Here the goal is a bulk modulus of 131.08 GPa, to within 7.00 GPa, and the candidates are 12 crystals of the Cu3Au type. Using PET-OMat-S in UPET 0.3.1, we calculate them one at a time. The volume per atom of every candidate is known from previous calculations. Here they are:

```
candidate  volume per atom (Å³)
AlCu3                      12.4
LaGa3                      22.5
Mg3Pd                      18.6
TiNi3                      11.7
TaRu3                      14.8
PrTl3                      28.9
TiPt3                      15.3
TiPd3                      15.1
HfRh3                      15.3
Pt3Sn                      16.7
YIn3                       25.3
Ni3Ru                      11.7
```

Earlier results for crystals of the Cu3Au type offer a useful guide: those with a larger volume per atom mostly have a lower bulk modulus.

The first candidate is LaGa3, with a bulk modulus of 59.90 GPa. The value lies below the target. A crystal with a smaller volume per atom should help, so Pt3Sn (16.7 Å³) is next, giving 194.55 GPa. The last two results, joined by a straight line, reach the target at a volume per atom of about 19.4 Å³. Among the remaining crystals, Mg3Pd is nearest with 18.6 Å³, giving 60.78 GPa. Here the search runs out of options. The results and the rule behind the search agree that the volume per atom should lie between 16.7 Å³ and 18.6 Å³, and no candidate we have not yet tried comes within those bounds. For comparison, Pt3Sn got closest, at 194.55 GPa.